### Searching over the biaxial strain in the (0001) plane for a target maximum zone-centre phonon frequency without LO shift in CaHgSO (P6_3mc)

We look for the biaxial strain in the (0001) plane that brings the maximum zone-centre phonon frequency without LO shift of CaHgSO (P6_3mc) to 523.7 cm⁻¹, with a tolerance of 0.8 cm⁻¹, using r2SCAN calculations in the unnamed plane-wave code. Calculations can only be run at the following settings: -1.6, -0.8, 0, +0.8 and +1.6 %.

Starting at 0 %, we obtain 527.6 cm⁻¹.

Since the value is too high and one run cannot indicate the direction, we try +1.6 % next. This gives 519.6 cm⁻¹.

From a straight line through the two most recent points, the target lies near +0.78 %. At +0.8 %, the nearest available setting, the result is 523.4 cm⁻¹.

As this falls within the tolerance, we stop the search, having made three runs in total.